Target: a strain normal to the plane of -2.3 % ± 0.2 % for HfTiSi4 (Amm2). Runs with PBE in VASP vary the biaxial strain in the (001) plane until the target is met. Runs are possible only at -3, -1.5, +1.5 and +3 %.

A run at -1.5 % opens the search with 1.3 %. With the value too high, the search turns to +3 %, because a crystal that is stretched in a plane usually gets thinner across it. The run gives -2.3 %. This meets the target of -2.3 % within the tolerance, and the search stops.